The task is to find the biaxial strain in the (010) plane at which the in-plane stress of Ir2RuWO8 (Cmmm) reaches 6.5 GPa, within 0.6 GPa. We answer this with PBE calculations in SIESTA 5.4.2. You can pick from -1, -0.5, +0.5 and +1 %, and no other settings are possible for the runs.

Starting at +0.5 %, we obtain 3.4 GPa. We know that more stretching needs more tensile stress. With the current value too low, that points towards +1 %, and the run there gives 6.2 GPa. This is within the tolerance of the target, so the search stops here.